Using VASP with PBE, we search for the biaxial strain in the (001) plane at which the density of Zr2TiPdSi4 (Pm) comes to 5.59 g/cm³ within 0.01 g/cm³. We can run calculations at -3.6, -2.4, -1.2 and 0 %, and at no other settings.

The first run, at 0 %, gives 5.56 g/cm³.

So far the value is too low. Since stretching a crystal usually lowers its density, the next run moves to the side that this points to, with -2.4 %, and gives 5.63 g/cm³.

From a linear estimate based on the last two runs, the target lies at about -1.0 %. Running at -1.2 %, the nearest available setting, yields 5.59 g/cm³.

This meets the tolerance, and the search ends here, having taken three runs in total.

The table below lists all of these runs in the order in which they were made.

| strain (%) | density (g/cm³) |
|---|---|
| 0 | 5.56 |
| -2.4 | 5.63 |
| -1.2 | 5.59 |